Looking for the biaxial strain in the (001) plane that gives ZnTe (zinc blende) the wanted mean nearest-neighbour distance

Goal for ZnTe (zinc blende): find the biaxial strain in the (001) plane at which its mean nearest-neighbour distance reaches 2.6262 Å, within 0.0006 Å. We calculate this with WC in ABINIT 10.8.3. The available settings are limited to -1.5, -1, -0.5 and 0 %, and the answer must be sought among these.

Run 1 at 0 % gives 2.6291 Å. −1 % is the next setting to try, since the current value is too high and stretching a crystal usually moves its atoms apart. It comes out at 2.6223 Å. From a straight line through the two latest results, the target should be near −0.43 %. At −0.5 %, the closest option, the result is 2.6261 Å. That is within the tolerance, so the search stops here after three runs.